The question here is at which biaxial strain in the (110) plane the mean nearest-neighbour distance of BaSrHf2O6 (Fm-3m) comes within 0.001 Å of 2.223 Å. I answered it with PBEsol calculations in SIESTA. Calculations are possible at -0.8, 0, +0.8 and +1.6 % only, and at no other setting.

My first run was at 0 %, and the result is 2.235 Å. So far the value is too high. Since stretching a crystal usually moves its atoms apart, I moved to -0.8 %, which gives 2.222 Å. The result meets the target of 2.223 Å within the tolerance, so the search ends after two runs. Between the runs, an interpolation puts exactly 2.223 Å at about -0.738 %.